The question is which of 12 crystals of space group R3m reaches a maximum zone-centre phonon frequency without LO shift of 566.91 cm⁻¹, give or take 20.00 cm⁻¹. Each candidate gets its own SevenNet-0 calculation in SevenNet.

Here's the mean atomic mass of each candidate, which we already know:

| candidate | mean atomic mass (u) |
|---|---|
| GaIn6N7 | 61.2 |
| MgZrNi2Sb2 | 79.4 |
| CuSbSeO | 70.1 |
| AlB4As4N | 38.4 |
| GaIn6As7 | 91.6 |
| Fe2Co2Ni | 57.6 |
| Al2In2SbAs3 | 78.8 |
| InPbAsSe | 119.0 |
| Sc2PdPtBi2 | 134.9 |
| HfTaC | 123.8 |
| Li2Zn2PN | 31.6 |
| GaIn6P7 | 69.7 |

Earlier results for crystals of space group R3m show that those with a higher mean atomic mass mostly have a lower maximum zone-centre phonon frequency without LO shift. We can use that to guide the choice. Starting with GaIn6As7, the result is 209.60 cm⁻¹. Since the result is below the target, we pick AlB4As4N with its lower mean atomic mass of 38.4 u. That gives 916.14 cm⁻¹. From a straight line through the last two results, the target sits at about 64.7 u in mean atomic mass. Nearest of the remaining candidates is GaIn6N7 (61.2 u), which gives 570.51 cm⁻¹. That's within the tolerance of the target, so we have found our crystal.